### Setting the number of layers to obtain a given minimum direct gap for GeS (Pnma)

For GeS (Pnma), we search for the number of layers that gives a minimum direct gap of 1.269 eV, within 0.020 eV, using LDA as implemented in GPAW. We use crystal structures that were previously relaxed with rev-vdW-DF2. We compute this quantity only at 1, 2, 3 and 5 layers.

The first run, at 5 layers, gives 1.197 eV. Because the first run sits at an extreme setting and its value falls short of the target, every remaining candidate lies on one side. The next run uses 2 layers and yields 1.372 eV. We place the next run at 3 layers, between 2 layers and 5 layers, whose results bracket the target, and obtain 1.269 eV. This result lies within the tolerance, and the search ends.